Among 14 crystals that contain calcium, one with a formation energy of -1.26 eV/atom within 0.10 eV/atom is sought. The calculations use PBEsol in the unnamed code, one candidate at a time.

Earlier calculations already provide volume per atom for all candidates, summarised in this table.

```
candidate	structure	volume per atom (Å³)
BaCaZr2O6	I-42m	13.71
Ca3La3Cd2	R-3m	31.26
CaLiBi	P4/nmm	25.78
Ca3Mg3N4	C2	14.92
CaSn3Se4	Pm-3m	26.18
CaCl2	fluorite	24.24
BaCa3Sb2O	I4mm	27.51
SrCaSn2O6	P4/mmm	13.18
BaCaTi2O6	P4/mmm	11.93
CaGeO3	cubic perovskite	10.45
CaMgSi2Ge2	R3m	20.97
CaO2	I4_1/amd	16.41
Ca3Ag3Sb2P	P-6	22.16
Sr3Ca	P6_3/mmc	49.24
```

Guiding the choice is a rule from earlier results for crystals that contain calcium: a larger volume per atom mostly comes with a higher formation energy. The first candidate is CaLiBi, with a formation energy of -0.83 eV/atom. Too high. Next is Ca3Ag3Sb2P, whose volume per atom of 22.16 Å³ is smaller, with a result of -0.75 eV/atom. Against the rule of thumb, Ca3Ag3Sb2P lands further from the target, which shows that volume per atom alone does not decide. The search continues. Since the result is too high, CaO2 is chosen next for its smaller volume per atom of 16.41 Å³, and it gives -1.30 eV/atom. Here the result is within the tolerance around the target -1.26 eV/atom, so this is the crystal sought.